**Which share of S replaced by Se gives CuAg2C3S3N3 (Cm) the electronic permittivity we want**

What share of S replaced by Se puts the electronic permittivity of CuAg2C3S3N3 (Cm) at 3.90? Within 0.01 is good enough. We try settings one by one with BLYP+U+D3(BJ) in the unnamed plane-wave code. Structures first, then these numbers. The structures were relaxed with r2SCAN. We can't pick any setting we like. We can run at 0, 33.3, 66.7 and 100 %, and only there.

Let's begin at 33.3 %. We get 3.79. That's too low. One run doesn't tell us which way to go. So we try 0 % next. It gives 3.76. The value went the wrong way. So we switch sides and run 66.7 %. That comes out at 3.88. We're closer, but not there yet. Keep going, to 100 %. That gives 3.90. That is close enough to 3.90. The search is done after four runs.

This table collects the runs we just went through, in order.

```
share replaced (%),electronic relative permittivity
33.3,3.79
0,3.76
66.7,3.88
100,3.90
```